For AlPt (CsCl type), we ask which biaxial strain in the (001) plane gives a strain normal to the plane of 1.19 %, with a tolerance of 0.20 %, and answer it with MEAM runs in LAMMPS. Runs can be performed at -1.5, -0.75, +0.75 and +1.5 %, but not at any intermediate setting.

Our first run is at -1.5 % and gives 2.25 %. So far the value is too high. We know that a crystal that is stretched in a plane usually gets thinner across it, so the search continues with -0.75 % and obtains 1.13 %. This lies within the tolerance, which completes the search. By interpolation, the setting for exactly 1.19 % is close to -0.790 %.